# Finding the biaxial strain in the (001) plane at which LaSO (Cmce) reaches the wanted mean nearest-neighbour distance

At what biaxial strain in the (001) plane does LaSO (Cmce) reach a mean nearest-neighbour distance of 2.2723 Å, to within 0.0006 Å? I run PBEsol calculations in Quantum ESPRESSO 7.5 to answer that. The available runs cover -2.25, -1.5, -0.75 and 0 %, with nothing in between.

The first run, at 0 %, gives 2.2837 Å.

The value so far is too high. Since stretching a crystal usually moves its atoms apart, I move to −0.75 %, which gives 2.2799 Å.

From the last two runs, a linear estimate gives about −2.25 %. The nearest available setting is −2.25 %, and there I get 2.2722 Å.

That is within the tolerance, and the search stops here.